This entry records the search for the biaxial strain in the (010) plane at which the mean nearest-neighbour distance of GaInSbAs (Pmm2) reaches 2.6078 Å, within 0.0020 Å. Each run is an SCAN calculation performed in VASP 6.6.1. Calculations are available only at the following settings: -1.5, -0.75, 0, +0.75 and +1.5 %.

The search begins at 0 %, where the result is 2.5861 Å.

So far the result is too low. It is known that stretching a crystal usually moves its atoms apart. The search therefore moves to +0.75 %, which yields 2.5973 Å.

The straight line defined by the last two runs meets the target at approximately +1.45 %. The next run is therefore made at +1.5 %, the nearest available setting, giving 2.6084 Å.

The deviation from the target is within the tolerance, and the search stops here.